Finding the biaxial strain in the (0001) plane that gives Ge3Sn3N8 (R-3m) a chosen density

Our target is a density of 6.859 g/cm³ for Ge3Sn3N8 (R-3m), with a tolerance of 0.010 g/cm³. The setting we vary is the biaxial strain in the (0001) plane, and each run uses PBEsol in VASP. The workflow can run calculations only at 0, +0.75, +1.5 and +2.25 %.

A first run at +2.25 % yields 6.779 g/cm³. So far the result is too low, and stretching a crystal usually lowers its density. The search therefore moves to +1.5 %, on the side that corrects this, and obtains 6.859 g/cm³. That is close enough to 6.859 g/cm³ to fall within the tolerance, and the search stops after two runs.